A target substitution energy among point defects in crystals that contain magnesium

One candidate at a time, PBEsol calculations in the unnamed plane-wave code give the substitution energy of 15 point defects in crystals that contain magnesium, until one reaches 3.2 eV within 0.2 eV. Earlier calculations give the change in volume per atom of each candidate, listed below.

```
candidate	crystal structure	defect	change in volume (%)
La2MgCoO6	R-3	Ir-doped, cell of 40 atoms	1.987
MgGeP2	I-42d	Te-doped, cell of 32 atoms	2.288
Mg2SeS	P-4m2	As-doped, cell of 32 atoms	0.340
MgZn3O4	Cm	F-doped, −2.4% biaxial strain in the (11-20) plane, cell of 32 atoms	1.393
MgTa2O6	P4_2/mnm	Cu-doped, cell of 36 atoms	-0.096
MgZn3Te4	Pmm2	Sb-doped, cell of 32 atoms	2.729
Li7Mg	P-6m2	Ag-doped, cell of 48 atoms	-1.976
Mg3BiSb	P3m1	Li-doped, −0.8% biaxial strain in the (0001) plane, cell of 30 atoms	-0.304
Mg3Pb4Se4S3	R3m	Cl-doped, cell of 42 atoms	-0.328
MgIn7	Fm-3m	Cd-doped, cell of 32 atoms	0.312
MgF2	rutile	O-doped, cell of 24 atoms	0.818
MgCd5Te6	P3m1	Zn-doped, cell of 36 atoms	-1.135
MgZnSe2	R-3m	P-doped, cell of 52 atoms	-0.325
Ba2MgAs2	Cmc2_1	Sr-doped, cell of 30 atoms	-0.916
MgSiP2	I-42d	In-doped, cell of 40 atoms	-0.044
```

The choice of candidate follows a trend from earlier results for point defects in crystals that contain magnesium: where the change in volume per atom is larger, the substitution energy is mostly higher as well.

First calculated is P-doped MgZnSe2. Its substitution energy comes out as 2.0 eV. With the value too low, As-doped Mg2SeS follows, with a larger change in volume per atom of 0.340 %. It yields 3.1 eV. The result is close enough to the target, and the search stops at this crystal.